Reaching a target mean nearest-neighbour distance in Hg2P3Cl (C2/c) by varying the strain along [100] under uniaxial stress

At which strain along [100] under uniaxial stress does the mean nearest-neighbour distance of Hg2P3Cl (C2/c) come to 2.418 Å, within 0.001 Å? This is determined here by calculations with PBEsol, carried out in VASP. Only the settings -0.8, 0, +0.8 and +1.6 % were available for the runs.

A first calculation at -0.8 % returns 2.409 Å. At this point the result is too low. It is known that stretching a crystal usually moves its atoms apart. This points the search toward +0.8 %, where the value is 2.415 Å.

A straight line through the last two runs reaches the target at about +1.60 %. The nearest available setting is +1.6 %, which gives 2.418 Å. The value is close enough to the target, and the search ends after three runs.